Calculations with AM05 in SIESTA are run on 12 crystals of space group P-62m, one after the other, until one has a mean nearest-neighbour distance of 2.3152 Å within 0.0200 Å.

The mean atomic mass of each candidate is already known. It is listed below.

| candidate | mean atomic mass (u) |
|---|---|
| InPd5 | 107.82 |
| LiS | 19.50 |
| InAg5 | 109.03 |
| Y3CF5 | 41.52 |
| NaS | 27.52 |
| Ni2Si | 48.49 |
| NaO | 19.49 |
| Pd2Si | 80.31 |
| KS | 35.58 |
| InCu5 | 72.09 |
| Y3CCl5 | 50.66 |
| Y3H5C | 31.53 |

Earlier results for crystals of space group P-62m show that those with a higher mean atomic mass mostly have a larger mean nearest-neighbour distance. This guides the choice.

1. We start with Y3H5C, which gives 2.2352 Å.
2. The value is below the target, so we pick a higher mean atomic mass. Y3CF5 has 41.52 u and gives 2.2691 Å.
3. The linear estimate for the mean atomic mass is about 55.11 u. Y3CCl5 comes closest among the remaining candidates, at 50.66 u. Result: 2.6754 Å.
4. Drawing a straight line through the last two results gives a mean atomic mass near 42.56 u. Next is Ni2Si, with 48.49 u. It gives 2.3229 Å.

This crystal is the one that was looked for.